Setting the mean nearest-neighbour distance of SrRu2O6 (P-31m) by adjusting the biaxial strain in the (0001) plane

To find the biaxial strain in the (0001) plane at which the mean nearest-neighbour distance of SrRu2O6 (P-31m) comes to 1.985 Å (within 0.001 Å), I ran r2SCAN calculations in the unnamed code. As for the grid, it covers -4.5, -3, -1.5 and 0 % and nothing in between, since no other settings could be run.

I began at -1.5 % and got 1.989 Å. Here the physics helps: stretching a crystal usually moves its atoms apart. With the current value too high, the search moves to -4.5 %, giving 1.979 Å. From a linear estimate through the last two runs, the target should be near -2.7 %. The closest available setting, -3 %, gives 1.983 Å. The search ends without a match. Results for -3 % and -1.5 % bracket 1.985 Å, yet both miss the tolerance. Of the two, -3 % is closer (1.983 Å). A linear estimate puts the target at about -2.5 %.